This protocol describes a search for the biaxial strain in the (0001) plane at which the Fermi velocity of AlGaAsN (P3m1) equals 3.799 ×10⁵ m/s within 0.010 ×10⁵ m/s. All runs use PBE+D3 in VASP. No settings other than -3, -2, -1 and 0 % can be used for a run.

The starting point is 0 %, with a result of 3.881 ×10⁵ m/s. The first run used a setting at one end of the available range, and its result came out too high. Only settings on one side are left to try, so the next run uses −2 %. It gives 3.770 ×10⁵ m/s. The target lies between the results at −2 % and 0 %, so we try −1 %, which lies between them. It gives 3.837 ×10⁵ m/s. Result of the search: no setting found. Neighbouring settings −2 % and −1 % give values on either side of the target of 3.799 ×10⁵ m/s, and both are outside the tolerance. Closest setting: −2 %, at 3.770 ×10⁵ m/s. Linear estimate for the target: about −1.6 %.

The following table summarises the runs in the sequence in which they were performed.

\begin{tabular}{lr}
\hline
strain (\%) & mean Fermi velocity (×10⁵ m/s) \\
\hline
0 & 3.881 \\
-2 & 3.770 \\
-1 & 3.837 \\
\hline
\end{tabular}